The aim here is to find the pressure at which the lattice parameter c of HfTi2Pb3O9 (Cmmm) comes to 3.994 Å, within 0.003 Å. Each step is a SevenNet-l3i5 calculation run in SevenNet 0.13.0. Calculations are available only at 0, 2, 4 and 8 GPa, so the answer has to be one of these settings.

We begin at 0 GPa and obtain 4.054 Å. The value so far is too high. Since pressure usually shortens the lattice parameters, the next setting to try is 2 GPa, which gives 4.039 Å. Fitting a straight line to the last two runs puts the target at about 8.0 GPa. We take 8 GPa, as close as we can get, and find 3.996 Å. This lies within the tolerance, so 3.994 Å counts as reached after three runs in total.